The question for MgCN2 (R-3m) is at which pressure its effective hole mass reaches 1.05 mₑ, within 0.01 mₑ. We answer it with r2SCAN calculations in VASP. Keep in mind that the calculations can only be done at 0, 4, 8, 12 and 16 GPa.

Starting point: 0 GPa, which gives 1.17 mₑ. Too high at the very first setting, which was already at the edge of the range. So the search can only continue on one side, and 4 GPa is the next stop. It returns 1.12 mₑ. A straight line through the last two runs reaches the target at about 9.6 GPa. The nearest available setting is 8 GPa, which gives 1.10 mₑ. From the last two runs, a linear estimate lands at about 18.0 GPa. The closest setting we can use is 16 GPa. Result: 1.05 mₑ. That is inside the tolerance, so the search stops here after four runs.